Runs with PBE in GPAW are used to find a crystal with a density of 4.8 g/cm³, within 0.1 g/cm³. There are 12 crystals of space group R-3m to choose from, and they are calculated one at a time.

The mean atomic mass is known for all candidates. The table lists it.

```
candidate  mean atomic mass (u)
KPd2O3                     50.0
NaLaO2                     48.5
RbKH2                      31.6
LaCuO2                     58.6
ZnNiO2                     39.0
Ge2TeSe                    88.0
Al4CuRu                    45.4
AlGa                       48.4
InAgS2                     71.7
InCuF4                     42.4
CdSnTe2                   121.6
TlBiSe2                   142.8
```

The choice of candidates is guided by earlier results. For crystals of space group R-3m, those with a higher mean atomic mass mostly have a higher density.

The search starts with InAgS2. The result is 5.9 g/cm³. This is above the target. The next crystal is Al4CuRu, whose mean atomic mass of 45.4 u is lower. It gives 4.5 g/cm³. The last two results define a straight line. It reaches the target at a mean atomic mass of about 51.0 u. KPd2O3 is nearest among those left, at 50.0 u, and it gives 4.8 g/cm³. The result matches the target of 4.8 g/cm³ within the tolerance. The search ends with this crystal.